For LiZrCuS3 (Cmcm), we look for the biaxial strain in the (001) plane at which the minimum direct gap equals 0.486 eV within a tolerance of 0.006 eV. The answer is found by running PBEsol calculations in CP2K at several settings. The crystal structures used here had already been relaxed with PBE before these calculations were run. Calculations in this data set can be run only at 0, +0.75, +1.5 and +2.25 %, and no intermediate settings are available.

A first calculation at +1.5 % returns 0.530 eV.

The result is too high, but one run cannot show which way the setting should change, so the next calculation is done at 0 %. It gives 0.439 eV.

According to a linear estimate based on the last two runs, the target is reached at about +0.77 %. The nearest available setting is +0.75 %, where the result is 0.487 eV.

That result lies close enough to the target of 0.486 eV, and no further runs were needed.

For reference, the following table gives each of these runs in the sequence in which they were performed.

| strain (%) | minimum direct gap (eV) |
|---|---|
| 1.5 | 0.530 |
| 0 | 0.439 |
| 0.75 | 0.487 |